Selection of a crystal with a target maximum zone-centre phonon frequency without LO shift from crystals of space group P3m1

A maximum zone-centre phonon frequency without LO shift of 377 cm⁻¹, within 10 cm⁻¹, was sought among 10 crystals of space group P3m1 by calculating one candidate at a time with PET-OMat-S+D3(BJ) in UPET 0.3.1.

For all candidates, the mean atomic mass is known in advance, as listed below.

```
candidate	mean atomic mass (u)
Ga5InSb3As3	87.8
Zn3HgTe4	113.4
Al4TeSeS2	47.3
In4TeSeS2	91.2
Ga4TeSeS2	68.7
WMoTeSe3	107.4
Ti2Sn2SeS7	53.0
Si3PbC4	42.4
Ga5InSb6	99.5
Mg3Zn3Te5S	78.3
```

The selection was guided by earlier results for crystals of space group P3m1, in which a higher mean atomic mass is mostly accompanied by a lower maximum zone-centre phonon frequency without LO shift.

The calculation for Ga5InSb3As3, taken first, gave 254 cm⁻¹.

As the value fell short of the target, Ga4TeSeS2, whose mean atomic mass is lower at 68.7 u, was calculated next and gave 322 cm⁻¹.

The two most recent results, joined by a straight line, point to a mean atomic mass of roughly 53.3 u. Ti2Sn2SeS7, with 53.0 u, is the nearest remaining candidate, and its calculation gave 371 cm⁻¹.

Since the result corresponds to the target of 377 cm⁻¹, this crystal was taken as the one sought.